Adjusting biaxial strain in the (100) plane to obtain a given density for TlTe (I4/mcm)

This section determines the biaxial strain in the (100) plane at which TlTe (I4/mcm) attains a density of 7.93 g/cm³, within 0.01 g/cm³, using MACE-MPA-0 calculations carried out in MACE 0.3.16. Calculations are available at -2, -1, 0, +1 and +2 % and at no other settings.

The search opens with a run at +1 %, which gives 7.86 g/cm³.

So far the result is too low. It is known that stretching a crystal usually lowers its density, and this points the search toward 0 %. The value there is 7.93 g/cm³. That is close enough to the target of 7.93 g/cm³, so no further run is needed.